The question is at which biaxial strain in the (001) plane the effective hole mass of Sr4P2O (I4/mmm) reaches 0.52 mₑ, within 0.01 mₑ. I answer it with PBE calculations in GPAW 26.7.0. The settings open to me are 0, +1.5, +3 and +4.5 %. Nothing in between can be run.

The first run, at 0 %, gives 0.62 mₑ. The first run was at the end of the setting range, and its value was too high. With only one direction left, I moved to +3 %, which gave 0.52 mₑ. That meets the target within tolerance. I ended the search after two runs.